**Among crystals of two elements, one crystal with the wanted volume per atom**

Calculations with PBE in VASP 6.6.1 are used to identify which of 13 crystals of two elements reaches a volume per atom of 16.72 Å³, within 0.70 Å³. The candidates are treated one at a time.

Each candidate's mean atomic mass is known from the outset and appears in the table below.

| candidate | structure | mean atomic mass (u) |
|---|---|---|
| TiGe | Fd-3m | 60 |
| Si2C3 | R-3c | 18 |
| HgTe | P-43m | 164 |
| PdS | P4_2/m | 69 |
| Sb2Se | P4/mmm | 107 |
| KRu4 | I4/m | 89 |
| Ge5S | P4/mmm | 66 |
| GaTl2 | I4/mmm | 159 |
| BeAl | P4/mmm | 18 |
| GaAs | Pmma | 72 |
| GaSb4 | P4/mmm | 111 |
| Sb2I3 | P-3m1 | 125 |
| NaOs3 | Fm-3m | 148 |

Previous results for crystals of two elements reveal that the mean atomic mass and the volume per atom tend to rise together, those with a higher mean atomic mass mostly having a larger volume per atom. This helps to narrow the search. Beginning with GaSb4, the volume per atom is found to be 29.90 Å³. Too high, then. Moving to a lower mean atomic mass leads to TiGe (60 u), for which the calculation returns 16.72 Å³. The result identifies this crystal as the one sought, which concludes the search.